## Looking for a crystal with a chosen Debye temperature among crystals that contain gallium

My aim was to find a crystal among 11 crystals that contain gallium with a Debye temperature of 360.6 K, allowing a deviation of 20.0 K. Each candidate was calculated separately with PET-OMAD-S in UPET. Since the mean atomic mass was already available for all candidates, I collected it in this table.

\begin{tabular}{lrr}
\hline
candidate & structure & mean atomic mass (u) \\
\hline
NbGaC2 & P-3m1 & 46.7 \\
Ga2InBi2As & Cm & 124.5 \\
Ga3InSb4 & P-4m2 & 101.4 \\
Ga5As2P2N & R3m & 57.4 \\
Sc3Ga3WO12 & R3 & 37.9 \\
Ga2In3As5 & Cm & 85.9 \\
GaN & zinc blende & 41.9 \\
Ga3In4As2P5 & R3m & 69.5 \\
GaIn4N5 & Imm2 & 59.9 \\
Sc3GaIn3N7 & R3m & 46.2 \\
Al2Ga2In4Sb3As5 & Cm & 87.0 \\
\hline
\end{tabular}

Since earlier results for crystals that contain gallium show that a higher mean atomic mass mostly means a lower Debye temperature, I used the mean atomic mass to decide where to look next.

My first calculation was for GaN, with a result of 596.0 K. This was too high, so I chose a crystal with a higher mean atomic mass next: Al2Ga2In4Sb3As5, whose mean atomic mass is 87.0 u. It gave 244.4 K. Using the last two results for a linear estimate, I expected the target at a mean atomic mass of about 72.1 u. Among the remaining crystals, Ga3In4As2P5 with 69.5 u was the nearest, and its result was 303.8 K. I drew a straight line through my last two results, which reaches the target at a mean atomic mass of roughly 52.8 u. I therefore chose Ga5As2P2N, whose mean atomic mass is 57.4 u, and got 351.8 K. I took this crystal as the answer, having made four runs.